The question is which of the 9 crystals with the antifluorite structure reaches a minimum optical phonon frequency of 211 cm⁻¹ within 9 cm⁻¹. Each candidate gets its own calculation with r2SCAN in VASP. Earlier calculations give the volume per atom for each candidate. They are listed below.

| candidate | volume per atom (Å³) |
|---|---|
| Be2C | 6.76 |
| In2Ge | 26.54 |
| Al2Pt | 17.12 |
| Al2Ni | 14.90 |
| In2Pb | 32.79 |
| Co2P | 11.09 |
| Mg2Ni | 18.74 |
| Al2Pd | 17.12 |
| Rb2Te | 52.23 |

In crystals with the antifluorite structure, volume per atom and minimum optical phonon frequency mostly move in opposite directions, according to earlier results. So a larger volume per atom points to a lower minimum optical phonon frequency. This guides the choice.

The first calculation, for Rb2Te, gives 71 cm⁻¹. The value is too low. So the next pick is In2Pb, whose volume per atom is smaller, at 32.79 Å³. It gives 78 cm⁻¹. The result is below the target, so a crystal with a smaller volume per atom comes next. This is Mg2Ni, with 18.74 Å³. Its result is 211 cm⁻¹. This is the crystal that was sought. The search ends.